Using VASP at the r2SCAN level, we looked for a crystal among 12 crystals of space group P2/m whose density is 12.179 g/cm³, within 0.300 g/cm³, one calculation at a time. The mean atomic mass is already known for each candidate:

<table>
<tr><th>candidate</th><th>mean atomic mass (u)</th></tr>
<tr><td>MoSnTe4</td><td>120.8</td></tr>
<tr><td>HfNb2N3</td><td>67.7</td></tr>
<tr><td>HfZn4SnO8</td><td>49.1</td></tr>
<tr><td>YSc2N3</td><td>36.8</td></tr>
<tr><td>Y3Sc2AlN6</td><td>39.0</td></tr>
<tr><td>CrNiPdPt</td><td>103.0</td></tr>
<tr><td>Co4NiCu2Ir</td><td>76.7</td></tr>
<tr><td>HfTaNb2N4</td><td>75.2</td></tr>
<tr><td>Co2CuPdO4</td><td>44.0</td></tr>
<tr><td>Y3Sc2BN6</td><td>37.6</td></tr>
<tr><td>ScAlIn2N4</td><td>44.7</td></tr>
<tr><td>AlCdS2Cl</td><td>47.8</td></tr>
</table>

The choice is guided by earlier results for crystals of space group P2/m: in these, a higher mean atomic mass usually comes with a higher density.

1. We began with HfZn4SnO8, which gives 6.999 g/cm³.
2. Below the target, hence a higher mean atomic mass: CrNiPdPt, with 103.0 u, gives 12.287 g/cm³.

That identifies the crystal sought, and no further candidates are needed.